Out of 9 crystals of space group P2 that contain chlorine, the search looks for one with a mean nearest-neighbour distance of 2.3846 Å ± 0.0050 Å. Each candidate is calculated in turn with PET-MAD-S 1.6+D3(BJ) in UPET. Listed below is the mean atomic mass of each candidate, which is known beforehand.

| candidate | mean atomic mass (u) |
|---|---|
| HfSnCl8 | 58 |
| HfTiBr6Cl2 | 78 |
| TiBr3Cl | 65 |
| HfTiCl8 | 51 |
| ScTaCl8 | 51 |
| ZrTiCl8 | 42 |
| ZrHfBr4Cl4 | 73 |
| ZrHfCl8 | 55 |
| TiBr2Cl2 | 56 |

The search draws on a tendency seen in earlier results for crystals of space group P2 that contain chlorine, where those with a higher mean atomic mass mostly also have a larger mean nearest-neighbour distance. HfTiCl8 is taken first. Its mean nearest-neighbour distance comes out as 2.3146 Å. Since the result is below target, ZrHfBr4Cl4 is chosen for its higher mean atomic mass of 73 u. It gives 2.4631 Å. A straight line through the last two results puts the target at a mean atomic mass of about 61 u. Of the remaining candidates, HfSnCl8 comes nearest (58 u) and gives 2.3815 Å. The search therefore ends with this crystal, having required three runs in total.